### Looking through crystals of three elements for a target maximum zone-centre phonon frequency without LO shift

Using PET-OMAD-S in UPET, we search 12 crystals of three elements for one with a maximum zone-centre phonon frequency without LO shift of 1205 cm⁻¹, allowing a deviation of 20 cm⁻¹. Candidates are calculated one at a time.

For every candidate, the mean atomic mass is already known. It is given in the following table.

| candidate | structure | mean atomic mass (u) |
|---|---|---|
| NbVMo2 | P2/m | 84 |
| TaAlRu2 | P4/mmm | 103 |
| TaW2Mo | P4/mmm | 161 |
| RbTlO2 | R-3m | 80 |
| CuSnP2 | I-42d | 61 |
| KMgH3 | cubic perovskite | 13 |
| SrMgTe4 | P2_1/c | 104 |
| Ga5AsP4 | R3m | 55 |
| Al6Cu3Ir | P3m1 | 54 |
| KIn6Ag4 | P-6m2 | 105 |
| Ta3NbSi4 | Pmm2 | 94 |
| TiAlN | I-4m2 | 30 |

The choice of candidate is guided by earlier results for crystals of three elements, in which a higher mean atomic mass mostly came with a lower maximum zone-centre phonon frequency without LO shift.

The first candidate is RbTlO2, with a maximum zone-centre phonon frequency without LO shift of 409 cm⁻¹. The value falls short of the target, so we go to a lower mean atomic mass. For KMgH3 (mean atomic mass 13 u), the result is 1218 cm⁻¹. With a result this close to 1205 cm⁻¹, this crystal is the answer, found after two runs.